Goal: among 8 crystals of space group Pmc2_1 that contain carbon, find one whose formation energy is −0.43 eV/atom, allowing 0.01 eV/atom either way. We run r2SCAN in VASP for one candidate at a time. For each candidate the mean atomic mass is already available:

```
candidate  mean atomic mass (u)
Ti2SiC                    33.96
Ta2SiC                   100.50
Hf2SiC                    99.27
SrMgC2O6                  23.19
ZrHfSiC                   77.45
WSiC2                     58.99
Zr2SiC                    55.64
TiSiC2                    24.99
```

In earlier results for crystals of space group Pmc2_1 that contain carbon, the crystals with a higher formation energy were mostly the ones with a higher mean atomic mass, so we use the mean atomic mass to guide the search.

The first candidate is SrMgC2O6, and its formation energy comes out as −2.28 eV/atom. To bring the value up, we choose a crystal with a higher mean atomic mass, namely Hf2SiC (99.27 u). The result is −0.43 eV/atom. The result falls inside the tolerance, so this crystal is the one we were after.